### A worked search: minimum direct gap across crystals of space group P6_3/mmc

Which of 14 crystals of space group P6_3/mmc has a minimum direct gap of 1.036 eV, to within 0.060 eV? We calculate the minimum direct gap for one candidate at a time, using MS2 in VASP 6.6.1.

Earlier calculations provide the following values of the volume per atom for the candidates.

```json
[
  {"candidate": "BaLiSb", "volume per atom (Å³)": 31.5},
  {"candidate": "BaLiBi", "volume per atom (Å³)": 32.9},
  {"candidate": "Li3N", "volume per atom (Å³)": 8.2},
  {"candidate": "Si", "volume per atom (Å³)": 20.0},
  {"candidate": "Li3Bi", "volume per atom (Å³)": 20.4},
  {"candidate": "MgWN2", "volume per atom (Å³)": 9.6},
  {"candidate": "PbS", "volume per atom (Å³)": 32.1},
  {"candidate": "MgMoN2", "volume per atom (Å³)": 9.6},
  {"candidate": "Li3P", "volume per atom (Å³)": 14.1},
  {"candidate": "ScN", "volume per atom (Å³)": 13.5},
  {"candidate": "C", "volume per atom (Å³)": 5.6},
  {"candidate": "BaLiAs", "volume per atom (Å³)": 26.9},
  {"candidate": "BaO", "volume per atom (Å³)": 24.5},
  {"candidate": "Li3As", "volume per atom (Å³)": 15.6}
]
```

We can use earlier results for crystals of space group P6_3/mmc here: those with a larger volume per atom mostly have a smaller minimum direct gap, so this guides the choice. Our first calculation is for BaLiBi, and it gives 0.688 eV. We are below the target, so we go to BaLiSb, whose volume per atom is smaller at 31.5 Å³. This gives 1.051 eV. This is within the tolerance, so this crystal is the one we were looking for.